The question here is at which pressure the lattice parameter a of HfO2 (fluorite) reaches 5.015 Å, to within 0.003 Å. We answer it with r2SCAN calculations in VASP. Keep in mind that the search is limited to the settings 0, 3, 6 and 9 GPa, because runs can only be carried out at these.

At 0 GPa, the starting point, the calculation yields 5.034 Å.
The result so far is too high. Since pressure usually shortens the lattice parameters, the next setting should lie on the side that corrects this, so we ran 3 GPa, which gave 5.016 Å.
The value is within the tolerance, which completes the search after two runs.